Selecting crystals of space group Pnma by formation energy

The target is a formation energy of -1.018 eV/atom, within 0.040 eV/atom, among 9 crystals of space group Pnma. Each candidate is calculated in turn with PET-OMat-S, using UPET. The table lists the mean nearest-neighbour distance for each candidate, known from earlier calculations.

| candidate | mean nearest-neighbour distance (Å) |
|---|---|
| NaLiTe | 2.94 |
| MgH2 | 2.00 |
| HfPbS3 | 2.57 |
| BaHfTe3 | 3.00 |
| Al2Ru | 2.58 |
| PdSi | 2.46 |
| FeAs | 2.31 |
| NiSi | 2.29 |
| PtSi | 2.43 |

Within crystals of space group Pnma, earlier results link a larger mean nearest-neighbour distance to a lower formation energy in most cases, which guides the choice of candidates.

1. Starting with MgH2 gives -0.108 eV/atom.
2. With the result too high, Al2Ru is chosen for its larger mean nearest-neighbour distance of 2.58 Å. It returns -0.611 eV/atom.
3. Too high a value calls for a larger mean nearest-neighbour distance. The candidate NaLiTe, with 2.94 Å, is calculated next and gives -1.012 eV/atom.

This crystal matches the target of -1.018 eV/atom and is the one that was looked for. The search ends after three runs.